Suppose we need the maximum zone-centre phonon frequency without LO shift of AlS (P6_3/mmc) to be 524.22 cm⁻¹, within 2.00 cm⁻¹. Calculations with r2SCAN+D3(BJ) in the unnamed plane-wave code tell us which pressure achieves this. Calculations are available only at the following settings: 0, 1.5, 3 and 6 GPa.

The search opens with a run at 0 GPa, which gives 505.69 cm⁻¹. The opening run was placed at the edge of the range of settings. Its result fell short of the target, which leaves only the settings on one side to explore. Moving to 3 GPa gives 523.44 cm⁻¹. With 523.44 cm⁻¹ at 3 GPa, the target of 524.22 cm⁻¹ is met, and the search ends after two runs.